## Screening films with (100) faces that contain nitrogen for a target electron affinity

We have 9 films with (100) faces that contain nitrogen and want the one whose electron affinity is 3.1 eV, give or take 0.1 eV. Each candidate is calculated separately with PBEsol in GPAW. For each candidate, the band gap is known from earlier work. The table lists them.

```json
[
  {"candidate": "Si2GeN4(100)", "crystal structure": "P2_1/m", "film": "13.5 Å", "band gap (eV)": 1.263},
  {"candidate": "Y2Sc3N5(100)", "crystal structure": "–", "film": "10 Å, Y at the surface", "band gap (eV)": 0.296},
  {"candidate": "In5P3N2(100)", "crystal structure": "Imm2", "film": "7.8 Å", "band gap (eV)": 0.859},
  {"candidate": "AlBN2(100)", "crystal structure": "Pmn2_1", "film": "4.2 Å", "band gap (eV)": 2.227},
  {"candidate": "MgGeN2(100)", "crystal structure": "Pna2_1", "film": "13.7 Å", "band gap (eV)": 1.466},
  {"candidate": "AlNO4(100)", "crystal structure": "P2_1", "film": "3.9 Å", "band gap (eV)": 5.154},
  {"candidate": "In3As2N(100)", "crystal structure": "Imm2", "film": "8.1 Å", "band gap (eV)": 0.761},
  {"candidate": "RbC2N3(100)", "crystal structure": "–", "film": "9 Å, N at the surface", "band gap (eV)": 4.512},
  {"candidate": "RbAsC2N2(100)", "crystal structure": "–", "film": "9 Å, As at the surface", "band gap (eV)": 2.299}
]
```

Looking at earlier results for films with (100) faces that contain nitrogen, the ones with a larger band gap mostly show a smaller electron affinity, so the band gap serves as a guide in the choice.

I started with MgGeN2(100), which gives 3.4 eV. To bring the value down, the next candidate needs a larger band gap. That is AlBN2(100), with 2.227 eV, which gives 3.1 eV. So this crystal is the one, found after two runs.